### A target lattice parameter a among crystals of space group Im-3

For 12 crystals of space group Im-3, the question is which one has a lattice parameter a of 7.849 Å, give or take 0.080 Å. The lattice parameter a of each candidate is calculated in turn with PBE in VASP.

For each candidate, the table gives the mean atomic mass, which is known beforehand.

\begin{tabular}{lr}
\hline
candidate & mean atomic mass (u) \\
\hline
WO3 & 58.0 \\
Nd12Mn6Ga & 112.1 \\
EuOs4Sb12 & 139.6 \\
SmCo4Sb12 & 108.7 \\
NdFe4As12 & 74.5 \\
LuMn4P12 & 45.1 \\
PrFe4As12 & 74.3 \\
RhSb3 & 117.0 \\
PrFe4P12 & 43.3 \\
HoNi4Ge12 & 74.8 \\
PrFe4Sb12 & 107.4 \\
LiHo12Mn6 & 121.9 \\
\hline
\end{tabular}

Guided by earlier results for crystals of space group Im-3, the search assumes that a higher mean atomic mass mostly means a larger lattice parameter a.

A first calculation for NdFe4As12 yields a lattice parameter a of 8.353 Å. The result exceeds the target. Moving to a lower mean atomic mass, the next candidate is LuMn4P12 (45.1 u), which gives 7.904 Å. With this result, the search has found its crystal.